Among 15 films with (110) faces that contain oxygen, one with an ionisation energy of 6.65 eV, within 0.10 eV, was sought. Each candidate was calculated in turn with PBEsol in SIESTA 5.4.2.

The candidates, with their band gap from earlier calculations, were as follows.

| candidate | crystal structure | film | band gap (eV) |
|---|---|---|---|
| Mg2ZnCdO4(110) | P4mm | 6.6 Å | 1.4 |
| MgZnO2(110) | P4/mmm | 12.6 Å | 1.5 |
| MgO(110) | – | 12 Å, Mg at the surface | 2.2 |
| SiO2(110) | – | 12 Å, O at the surface | 3.9 |
| ZrSiSeO3(110) | – | 9 Å, Se at the surface | 1.2 |
| ZrSiSO3(110) | – | 9 Å, S at the surface | 2.0 |
| ZnO(110) | zinc blende | 9.7 Å | 1.4 |
| Mg3ZnO4(110) | – | 12 Å, Zn at the surface | 1.3 |
| CdPdO2(110) | Pmna | 3.5 Å | 0.6 |
| Lu2Si2O7(110) | C2/m | 15.9 Å | 4.1 |
| CaSO4(110) | F-43m | 6.0 Å | 5.4 |
| Si4SeO7(110) | – | 12 Å, Se at the surface | 2.6 |
| NaAgO(110) | I4/mmm | 13.2 Å | 1.5 |
| MoSnO4(110) | I4_1md | 4.7 Å | 2.8 |
| GaAgO2(110) | I-42d | 3.6 Å | 1.8 |

Earlier results for films with (110) faces that contain oxygen showed that those with a larger band gap mostly had a higher ionisation energy. This guided the choice of candidates.

For Si4SeO7(110), the first candidate, the ionisation energy came out as 6.45 eV.

The result was too low. Next came MoSnO4(110), with a larger band gap of 2.8 eV, which gave 6.63 eV.

The crystal sought had been found, after two runs.